At which pressure does the density of NbRu (P4/mmm) reach 10.468 g/cm³, within 0.020 g/cm³? Calculations with rSCAN in VASP can answer this. Runs were possible at a fixed set of settings only. These were 0, 3, 6 and 12 GPa.

We start at 12 GPa. The result is 10.687 g/cm³. It is known that pressure raises the density. With the value too high, the search turns to 6 GPa. The result there is 10.466 g/cm³.

This is close enough to the target of 10.468 g/cm³. The search stops after two runs. Between the runs, interpolation places the exact target of 10.468 g/cm³ at around 6.05 GPa.